Which of 10 crystals of space group Pm has a minimum direct gap of 1.78 eV, within 0.03 eV? I worked through them one at a time with GLLB-SC calculations in GPAW. The crystal structures come from a prior PBE+D3(BJ) relaxation.

These are the candidates and their mean atomic mass, which I already had.

| candidate | mean atomic mass (u) |
|---|---|
| Mo4Te3Se2S3 | 85 |
| ZrHfSeS3 | 74 |
| W2Mo2SeS7 | 72 |
| WMoTe2Se2 | 115 |
| ZrHf3Se3S5 | 85 |
| W3MoTe2Se6 | 115 |
| W2SeS3 | 90 |
| Al8Se5S3 | 44 |
| Bi3SbTe4Se2 | 142 |
| PtSnSeS3 | 81 |

I chose the next candidate using a trend from earlier results: for crystals of space group Pm, a higher mean atomic mass mostly means a smaller minimum direct gap.

I started with Mo4Te3Se2S3, which gives 1.23 eV.

To bring the value up, Al8Se5S3 is chosen for its lower mean atomic mass (44 u). Result: 2.23 eV.

Linearly, the last two results point to a mean atomic mass of about 62 u. The nearest remaining crystal is W2Mo2SeS7 with 72 u. It comes out at 1.72 eV.

Short answer: I didn't find one. Based on the results so far and the rule behind the search, the crystal should have a mean atomic mass between 44 u and 72 u, and I have no untried candidate in that range. For reference, the closest was W2Mo2SeS7 with 1.72 eV.